Which biaxial strain in the (001) plane gives Fe2NiPt5 (I4/mmm) a volume per atom of 13.36 Å³, within 0.02 Å³, is the question here, and calculations with PBEsol in the unnamed code settle it. Runs are available at -3.6, -2.4, -1.2 and 0 % and at no other settings.

At 0 %, the first calculation yields 13.83 Å³. The current result is too high, and stretching a crystal usually gives it more volume. The next run therefore uses -1.2 % and yields 13.68 Å³. The linear estimate from the last two runs points to about -3.8 %. We run the nearest available setting, -3.6 %, and obtain 13.37 Å³. With this result inside the tolerance, the search concludes.

The next table sets out each of these runs in the order in which they were performed.

| strain (%) | volume per atom (Å³) |
|---|---|
| 0 | 13.83 |
| -1.2 | 13.68 |
| -3.6 | 13.37 |